Among 14 crystals of four elements, we look for a formation energy of -0.606 eV/atom. A deviation of up to 0.100 eV/atom is accepted. Candidates are calculated one by one with r2SCAN, using VASP. Earlier calculations give the mean nearest-neighbour distance of each candidate:

```
candidate	mean nearest-neighbour distance (Å)
NbMoCN (P4/mmm)	2.184
RbCa4AsO3 (P-6m2)	2.387
LiYTeO (P3m1)	2.180
Al4CuPt2Ir (Cmmm)	2.597
Ba3Ti2TaO9 (P4/mmm)	2.156
Ni2Cu3Pd4Sn3 (P3m1)	2.584
CdCu2SiTe4 (I-42m)	2.596
KLaZr2O6 (P4/mmm)	2.226
CdMoSnO6 (P312)	1.989
LuTaPb2O6 (P4/mmm)	2.177
Cs4ZnAsP (R3m)	3.048
Sr3Ti2RuO9 (P4/mmm)	2.114
HfTi2SiO8 (Pmmm)	1.904
Rb2Y2S3O (Pm)	2.684
```

For crystals of four elements, a larger mean nearest-neighbour distance mostly means a higher formation energy. We use this to choose the next candidate.

For Ba3Ti2TaO9, the first candidate, the formation energy is -3.397 eV/atom. Below the target. Next candidate: Cs4ZnAsP, with a larger mean nearest-neighbour distance of 3.048 Å. Result: -0.554 eV/atom. This is the crystal we wanted. It took two runs.